The question is at which strain along [0001] under uniaxial stress the mean nearest-neighbour distance of In2Fe4Co (R-3m) reaches 2.4875 Å, within 0.0010 Å. I answered it with PET-OMat-S calculations in UPET 0.3.1. We can only run at -1.5, -0.75, 0, +0.75 and +1.5 %, which means the closest match among those is the best we can report.

Starting at 0 %, the result is 2.4898 Å. The current value is too high, and stretching a crystal usually moves its atoms apart. That makes -1.5 % the sensible next step. It gave 2.4716 Å. With the target bracketed by -1.5 % and 0 %, the next setting is -0.75 %, between them. That gives 2.4835 Å. That's where the search stops, with no setting inside the tolerance. The target, 2.4875 Å, lies between what -0.75 % and 0 % give, and those two are neighbours. 0 % is the closer of the pair at 2.4898 Å, and linear interpolation puts the crossing near -0.27 %.